The aim is to find the biaxial strain in the (0001) plane at which the density of states near the Fermi level of Ta3AlC2 (P6_3/mmc) equals 0.142 states/eV per atom to within 0.005 states/eV per atom. I use r2SCAN calculations carried out with VASP. The geometries come from an earlier relaxation with PBE, not from the method used for the properties. I could only run calculations at -2, -1, 0, +1 and +2 %, so the answer is restricted to these settings.

A first calculation at 0 % results in 0.181 states/eV per atom. The value so far exceeds the target. To find the right direction, I make a second run at +1 % and find 0.210 states/eV per atom.

Drawing a straight line through the two most recent results, I place the target at about −1.3 %. The calculation at −1 %, the closest setting available, yields 0.158 states/eV per atom. A linear estimate from the last two points gives about −1.6 %. I therefore run at −2 %, the nearest available setting, and get 0.141 states/eV per atom. This matches the target of 0.142 states/eV per atom within the tolerance, so I stopped the search after four runs.